Using LDA in the unnamed plane-wave code, we calculate the cohesive energy of 11 crystals that contain fluorine one by one until one reaches 4.07 eV/atom, within 0.20 eV/atom. Each candidate's mean atomic mass is known from the start and appears in the following table.

| candidate | structure | mean atomic mass (u) |
|---|---|---|
| RbCdF3 | cubic perovskite | 51.0 |
| BaF2 | Pnma | 58.4 |
| SiF4 | I-43m | 20.8 |
| BaScO2F | P4/mmm | 46.7 |
| SrF2 | fluorite | 41.9 |
| TiOF2 | P4_2/mmc | 25.5 |
| HgF2 | fluorite | 79.5 |
| ScOF | P2_1/c | 26.7 |
| CsCdF3 | cubic perovskite | 60.5 |
| Hg3S2F2 | I2_13 | 100.6 |
| HgF | I4/mmm | 109.8 |

Earlier data on crystals that contain fluorine show a tendency that helps here. Those with a higher mean atomic mass mostly have a lower cohesive energy, and the next candidate is chosen accordingly.

1. The search starts with ScOF, which gives 7.57 eV/atom.
2. Because this is too high, we try HgF2, which has a higher mean atomic mass (79.5 u), and obtain 3.04 eV/atom.
3. A linear estimate through the last two results gives a mean atomic mass of about 67.5 u. Next is CsCdF3, with 60.5 u, the closest among the remaining candidates. The result is 4.14 eV/atom.

The search ends with this crystal, after three runs.